Candidates from 9 crystals of space group R-3m are calculated one by one with PBE in the unnamed plane-wave code until one has an elastic constant C11 of 285.99 GPa within 10.00 GPa. Values of mean nearest-neighbour distance for all candidates, taken from earlier calculations, are as follows.

```
candidate  mean nearest-neighbour distance (Å)
Sn2SeS                                    2.96
Mg3Zn2O5                                  2.13
Hf3Ge3N8                                  2.00
GeSnN2                                    2.32
MgGa2Sb2                                  2.71
CdPbTe2                                   3.13
Ni3SnPbS2                                 2.37
ScAlN2                                    2.13
Sc3InN4                                   2.27
```

For crystals of space group R-3m, earlier results indicate that the elastic constant C11 is mostly lower where the mean nearest-neighbour distance is larger. This guides the choice. The search begins with MgGa2Sb2, with an elastic constant C11 of 81.08 GPa. Since the result is too low, we turn to a smaller mean nearest-neighbour distance and take Mg3Zn2O5 (2.13 Å). It gives 291.25 GPa. This result is within tolerance of the target, so this is the crystal sought.